**Matching a target band gap within crystals that contain aluminium**

Among 10 crystals that contain aluminium, one with a band gap of 1.98 eV is sought. The tolerance is 0.08 eV. Calculations use PBE in the unnamed plane-wave code and cover one candidate per run. The following table gives the mean nearest-neighbour distance of the candidates. These values come from earlier calculations.

| candidate | mean nearest-neighbour distance (Å) |
|---|---|
| AlRu (P2_13) | 2.468 |
| MnAl2Ni (P4/mmm) | 2.526 |
| YSc2Al2GaN6 (C2) | 2.102 |
| AlFe6PN2 (I-42m) | 1.986 |
| YScAlN3 (C2/c) | 2.145 |
| MgAlInO4 (R3m) | 1.961 |
| Al2GaP3 (Imm2) | 2.384 |
| Al3InN4 (Pm) | 1.927 |
| MgAlAu2 (P6_3/mmc) | 2.723 |
| AlAg (WC type) | 2.804 |

Earlier results cover crystals that contain aluminium. Within this group, the band gap is mostly smaller when the mean nearest-neighbour distance is larger. This trend guides the next choice.

1. Run 1: YScAlN3. Result: 0.60 eV.
2. The result falls short. The search moves to a smaller mean nearest-neighbour distance. The candidate is Al3InN4, at 1.927 Å. The result is 2.01 eV.

The condition is fulfilled by this crystal. No further candidates are examined.